At which biaxial strain in the (111) plane does the Fermi velocity of Ti (fcc) come to 3.62 ×10⁵ m/s, within 0.01 ×10⁵ m/s? We answer this with LDA calculations in Elk. The crystal structures stem from an earlier PBEsol relaxation. Runs are available at -0.8, 0, +0.8 and +1.6 % and at no other setting.

The first run, at 0 %, gives 3.58 ×10⁵ m/s. The result is too low. One point does not fix the direction, so we test -0.8 %, which yields 3.62 ×10⁵ m/s. This is within the tolerance, so the search ends.